The aim of this part is to find the biaxial strain in its plane at which the minimum direct gap of GeSe (single layer) reaches 2.471 eV, to within 0.004 eV, using PBE calculations in FLEUR. Only the settings -1, -0.5, 0, +0.5 and +1 % were available for the runs.

The first run, at 0 %, gives 2.510 eV. This is too high, and one run alone does not show which way to go, so a second run was made at -1 %, which gives 2.550 eV.

A linear estimate from the last two runs puts the target near +0.97 %, so I chose the nearest available setting, +1 %, where the result is 2.469 eV. As this falls within the allowed deviation from 2.471 eV, the search stopped here, having taken three runs in total.